# Finding the biaxial strain in the (0001) plane at which SiC (wurtzite) reaches a target Debye temperature

We look for the biaxial strain in the (0001) plane at which SiC (wurtzite) has a Debye temperature of 1152 K. A difference of 2 K is allowed. The runs use PBEsol in Quantum ESPRESSO. The available settings are -1.5, 0, +1.5 and +3 %. Runs at any other setting are not possible.

Our first calculation is at +1.5 %. It yields 1127 K. We are below the target. To find the direction, we also run at 0 %. This gives 1141 K. The linear estimate from the last two runs is about -1.2 %. The closest setting we can use is -1.5 %. There the result is 1153 K. The result lies within the tolerance of the target value. We stop.